To find the pressure at which the elastic constant C12 of LiCl (rock salt) comes to 28.80 GPa within 2.00 GPa, we ran PET-OMAD-S calculations in UPET. Calculations could be set up at 0, 2.5, 5 and 7.5 GPa and at no other settings.

We started at 0 GPa, which gave 19.95 GPa.

After the first run at the end of the range gave too low a value, the only settings left were on one side of it. We ran 2.5 GPa next. The result was 23.82 GPa.

The last two runs, joined by a straight line, pointed to about 5.7 GPa. The next run was at 5 GPa, the nearest available setting, and gave 32.10 GPa.

Results for 2.5 GPa and 5 GPa, two neighbouring settings, enclosed the target of 28.80 GPa. Both lay outside the tolerance, so the search stopped without a match. Of the two, 5 GPa was closer with 32.10 GPa, and a linear estimate put the target at about 4.0 GPa.